We look for the thickness of a film with (111) faces at which the mean nearest-neighbour distance of Cu3Pt (Cu3Au type) reaches 2.5617 Å within 0.0020 Å, and answer this with PBEsol calculations in Quantum ESPRESSO. The available settings are 4.2, 6.4, 8.5 and 10.6 Å, and no others.

We start at 6.4 Å and obtain 2.5558 Å. This lies below the target, and a single run does not show which way to go, so we make a second run at 4.2 Å, which gives 2.5270 Å. The last step goes the wrong way, so we turn to 8.5 Å, on the other side, and obtain 2.5605 Å. This is close enough to the target of 2.5617 Å, which ends the search after three runs.

The following table gathers all runs from this section in the order of their execution.

| thickness (Å) | mean nearest-neighbour distance (Å) |
|---|---|
| 6.4 | 2.5558 |
| 4.2 | 2.5270 |
| 8.5 | 2.5605 |